We want to find the pressure at which Ba2CdGeO5 (Pmm2) has a density of 6.5 g/cm³, within 0.1 g/cm³. The runs are done with PBE in VASP 6.6.1. Keep in mind that calculations are available only at 0, 3, 6 and 12 GPa, so the answer has to be one of these settings.

The first run, at 0 GPa, gives 5.7 g/cm³.

So far the result is too low. Recall that pressure raises the density. Following that, we try 6 GPa next and obtain 6.2 g/cm³.

Drawing a straight line through the last two results, we expect the target at about 9.6 GPa. The nearest setting we can use is 12 GPa, and it gives 6.5 g/cm³.

That is within the tolerance, which ends the search after three runs.

All runs discussed so far are collected below in the order in which they were made.

```
pressure (GPa),density (g/cm³)
0,5.7
6,6.2
12,6.5
```